Identification of a crystal with a target bulk modulus among crystals of space group R3c

The question to be answered is which of 10 crystals of space group R3c has a bulk modulus of 185.49 GPa, within 6.00 GPa. The bulk modulus is calculated for one candidate at a time with SevenNet-l3i5 in SevenNet 0.13.0. Earlier calculations give the mean nearest-neighbour distance of the candidates, which is tabulated below.

| candidate | mean nearest-neighbour distance (Å) |
|---|---|
| Na3AsSe3 | 2.661 |
| Au3AsSe3 | 2.472 |
| AlInO3 | 1.948 |
| GdGaO3 | 2.034 |
| PbGeO3 | 2.077 |
| YGaO3 | 2.023 |
| ScAlO3 | 1.931 |
| ZnSiO3 | 1.841 |
| MnSnO3 | 2.088 |
| YTiO3 | 2.066 |

Earlier results for crystals of space group R3c show a tendency for a larger mean nearest-neighbour distance to go with a lower bulk modulus, and this tendency guides the search. The first candidate is PbGeO3, and its bulk modulus is found to be 132.82 GPa. This is too low, so a crystal with a smaller mean nearest-neighbour distance is taken next: ZnSiO3, whose mean nearest-neighbour distance is 1.841 Å. It gives 229.55 GPa. If the last two results are joined by a straight line, the target corresponds to a mean nearest-neighbour distance of roughly 1.948 Å. Among those not yet calculated, AlInO3 (1.948 Å) is nearest, and the result is 167.32 GPa. A straight line through the last two results puts the target at a mean nearest-neighbour distance of about 1.917 Å. Of the remaining candidates, ScAlO3 comes nearest (1.931 Å), and it gives 184.91 GPa. This crystal is therefore the one sought, and the search is ended.